### A search through crystals of space group R3m that contain sulfur for a wanted value of formation energy

The task is to find, among 8 crystals of space group R3m that contain sulfur, one whose formation energy is -1.66 eV/atom to within 0.05 eV/atom. Each candidate is calculated in turn with LAK in VASP.

Before the search, we gather the mean nearest-neighbour distance of each candidate from earlier calculations into a table.

| candidate | mean nearest-neighbour distance (Å) |
|---|---|
| LiAlS2 | 2.2342 |
| KScTeS | 2.8822 |
| VWCS | 2.2253 |
| CsS3F | 2.4654 |
| KLaTeS | 3.1408 |
| AlCuS2 | 2.2402 |
| CuSiAsS | 2.2369 |
| RbS3Br | 2.5422 |

Since earlier results for crystals of space group R3m that contain sulfur show the formation energy mostly falling as the mean nearest-neighbour distance rises, we choose candidates with this in mind.

We start with LiAlS2. The calculation gives -1.36 eV/atom. The result is above the target. The next candidate should have a larger mean nearest-neighbour distance, so we take CsS3F (2.4654 Å) and obtain -0.71 eV/atom. The result for CsS3F moved away from the target, against the rule of thumb. So the mean nearest-neighbour distance is not all that counts, and we continue. Since the value is too high, we look for a larger mean nearest-neighbour distance. KScTeS, at 2.8822 Å, gives -1.67 eV/atom. The result fits the target of -1.66 eV/atom, so this is the crystal we wanted. In all, the search took three runs.